**Search over biaxial strain in the (001) plane for a prescribed density of NbPS4 (I-4)**

At which biaxial strain in the (001) plane does the density of NbPS4 (I-4) come to 2.78 g/cm³ within 0.01 g/cm³? This was determined from a series of PBEsol calculations performed with the unnamed code. Runs are available at -2, -1, 0, +1 and +2 % and at no other settings.

At 0 %, the calculated value is 2.84 g/cm³. Given that stretching a crystal usually lowers its density, and that the value found so far is too high, the search continues at +1 %. The result there is 2.81 g/cm³.

The last two values, joined by a straight line, point to about +2.0 %. Since +2 % is the closest available setting, it was used next and gives 2.78 g/cm³. This meets the target within the tolerance, and the search is therefore complete.